# Tuning the mean nearest-neighbour distance of YAs (rock salt) by pressure

We search for the pressure that brings the mean nearest-neighbour distance of YAs (rock salt) to 2.86 Å. The tolerance is 0.01 Å. All runs use PBE in CP2K. Runs are possible only at 0, 1.5, 3 and 4.5 GPa.

At 0 GPa, the first run yields 2.91 Å. The current value is too high. The next setting follows from physics, because pressure usually brings the atoms closer together. We choose 3 GPa. It yields 2.88 Å.

Drawing a straight line through the last two results gives about 5.0 GPa. The nearest setting we can use is 4.5 GPa. There the value is 2.86 Å. The result lies within the tolerance. No further runs are needed.